The question here is which strain along [0001] under uniaxial stress brings the mean nearest-neighbour distance of LuTlS2 (R-3m) to 2.8018 Å within 0.0006 Å, and we address it with PBEsol in GPAW. Because the runs could be performed only at -1, 0, +1 and +2 %, the search for the wanted value is restricted to these settings.

At 0 %, the initial run gives 2.7931 Å.

The value so far was too low. Because stretching a crystal usually moves its atoms apart, the next run used +1 %, which gave 2.7972 Å.

The straight line through the two latest points crosses the target at about +2.1 %, and the nearest available setting, +2 %, yields 2.8017 Å.

The value is therefore acceptable, and the search concludes after three runs in total.

The table below lists every run described above, in the order in which it was made.

| strain (%) | mean nearest-neighbour distance (Å) |
|---|---|
| 0 | 2.7931 |
| 1 | 2.7972 |
| 2 | 2.8017 |